This section searches 14 crystals that contain oxygen for a crystal with a density of 6.44 g/cm³, allowing a deviation of 0.10 g/cm³. Calculations with MACE-MPA-0+D3(BJ) in MACE are carried out for one candidate after another. The following table gives the known mean atomic mass of every candidate.

| candidate | structure | mean atomic mass (u) |
|---|---|---|
| Mg2Zn4GaIn3O12 | Pm | 41.65 |
| LaAlO3 | Imma | 42.78 |
| HgSiO3 | C2/m | 55.33 |
| YTaO4 | P-4m2 | 55.64 |
| NaLaZr2O6 | P4/mmm | 44.03 |
| LiBiO3 | R-3c | 52.78 |
| YSbO4 | P2/c | 45.78 |
| CaZrTiPbO6 | Pm | 48.24 |
| CsLaZr2O6 | Amm2 | 55.03 |
| Mg2TiSiO6 | Cm | 22.06 |
| BaSrZr2O6 | Cmcm | 50.34 |
| AlGaO3 | Cm | 28.94 |
| SnO2 | P6_3/mmc | 50.24 |
| ZrHfW2N4O4 | Cm | 63.12 |

Earlier results for crystals that contain oxygen show that those with a higher mean atomic mass mostly have a higher density. This guides the choice of candidates.

For the first candidate, Mg2TiSiO6, the calculated density is 3.70 g/cm³. The result lies below the target, so the search turns to LaAlO3, whose mean atomic mass of 42.78 u is higher. Its calculated value is 6.49 g/cm³. Since this result is within the tolerance of the target value, the search among the candidates is complete.